## Thickness of a film with (001) faces required for a target mean nearest-neighbour distance in MoB (Cmcm)

The aim is the thickness of a film with (001) faces at which MoB (Cmcm) has a mean nearest-neighbour distance of 2.0429 Å, within 0.0009 Å. Runs with r2SCAN in VASP 6.6.1 are used to find it. The available settings are limited to 6.1, 7.7, 9.2 and 10.7 Å.

The search starts at 10.7 Å, which gives 2.0502 Å. The starting setting lay at the limit of the range, and its value exceeded the target. All remaining candidates lay on one side of it. 7.7 Å was tried next and gave 2.0384 Å. A setting between 7.7 Å and 10.7 Å, 9.2 Å, is tried next because the target lies there. It gives 2.0429 Å. This lies within the tolerance of the target, so the search ends.